To see where the density of RbCl (rock salt) comes to 2.995 g/cm³ within 0.010 g/cm³, I varied the pressure and calculated each case with MS2 in GPAW 26.7.0. Of all the settings, only 0, 0.5, 1 and 1.5 GPa are open to me for runs.

My first run, at 0 GPa, gave 2.788 g/cm³. The last result was too low, and since pressure raises the density, 1 GPa was the sensible next setting. That run gave 2.935 g/cm³. From a linear estimate based on the last two results, the target should lie near 1.41 GPa. I ran the closest available setting, 1.5 GPa, and got 3.000 g/cm³. That falls within the tolerance, so I did not need further runs. It took three runs in all.